I want to find, among 15 crystals that contain boron, one with a formation energy of −0.8844 eV/atom, within 0.0400 eV/atom. I compute the candidates one after another with PET-OMAD-S in UPET 0.3.1. Earlier calculations give the following volume per atom for the candidates.

\begin{tabular}{lr}
\hline
candidate & volume per atom (Å³) \\
\hline
Hf3B2 (P6\_3/mmc) & 16.6 \\
GaBSbN3 (P3m1) & 11.0 \\
InBSbP (Pmm2) & 21.2 \\
InB5As3N3 (Cm) & 12.1 \\
Ga2BAs3 (P3m1) & 19.6 \\
Sc3ZrB2C4 (Amm2) & 11.5 \\
Ti4B3C (Pm) & 10.0 \\
LaB2C2 (P4/mbm) & 11.4 \\
TiB (Pnma) & 10.4 \\
Ga3InB2P6 (P3m1) & 17.8 \\
LiB (P6\_3/mmc) & 10.6 \\
In4B2As3P3 (P1) & 21.2 \\
MgB (P6\_3/mmc) & 12.8 \\
AlGa3B2P6 (Cm) & 16.9 \\
GaInB2As4 (P4/mmm) & 17.0 \\
\hline
\end{tabular}

Among crystals that contain boron, a larger volume per atom has mostly gone with a higher formation energy in earlier results. I let this guide my choice. My first calculation is for AlGa3B2P6. It gives −0.2820 eV/atom. With the result above the target, I go to a smaller volume per atom and calculate GaBSbN3 (11.0 Å³). It gives 0.0544 eV/atom. The result for GaBSbN3 moved away from the target, against the rule of thumb. The volume per atom is clearly not all that counts. I continue the search. Since the result exceeds the target, I choose TiB, with a smaller volume per atom of 10.4 Å³. It yields −0.8883 eV/atom. That matches the target of −0.8844 eV/atom within the tolerance, and I stop after three runs.